### Searching among crystals that contain aluminium for a given transverse speed of sound

Among 13 crystals that contain aluminium, the aim is to find one whose transverse speed of sound is 4.7 km/s, within 0.1 km/s. Each candidate is calculated in turn with PET-OMAD-S using UPET.

Already available for all candidates is the mean atomic mass, listed here:

| candidate | mean atomic mass (u) |
|---|---|
| Ti3Ta2Al11 (P4mm) | 50 |
| Al3In3PN5 (P3m1) | 44 |
| TiTa2Al9 (C2/m) | 54 |
| AlB3As4 (P-43m) | 45 |
| Al2AsP (R3m) | 40 |
| AlIn5AsP5 (P1) | 69 |
| Ti3AlB (Pm-3m) | 36 |
| AlIn2Sb2P (I-4m2) | 89 |
| Al3Pt5 (Cmmm) | 132 |
| AlWCN (P3m1) | 59 |
| TiTaAl6 (Cmmm) | 49 |
| AlGa2In2SbAs4 (Cm) | 82 |
| Al2CdSe4 (spinel) | 69 |

Among crystals that contain aluminium, a higher mean atomic mass has mostly gone with a lower transverse speed of sound in earlier results, and the search uses this as a guide. Starting with Al3Pt5, the transverse speed of sound comes out at 2.2 km/s. Since the value is too low, the search turns to a lower mean atomic mass, choosing AlWCN (59 u). It gives 2.5 km/s. To bring the value up, a crystal with a lower mean atomic mass is chosen: Ti3AlB, at 36 u. It gives 4.7 km/s. Since the value is within the tolerance, this crystal is the answer, and no further crystals need to be checked.